Goal: find the biaxial strain in the (0001) plane at which SiSn3O8 (R-3) has a density of 6.934 g/cm³ (±0.010 g/cm³). All runs used MACE-MPA-0 in MACE 0.3.16. Runs are only available at -1, -0.5, 0, +0.5 and +1 %.

First run at 0 %, result 6.840 g/cm³. Since stretching a crystal usually lowers its density and the value so far is too low, -0.5 % is the next setting to try. It gives 6.890 g/cm³. Drawing a straight line through the last two results gives about -0.94 %. At -1 %, the closest setting, the result is 6.940 g/cm³. That meets the target of 6.934 g/cm³ within the tolerance, so no further runs are needed.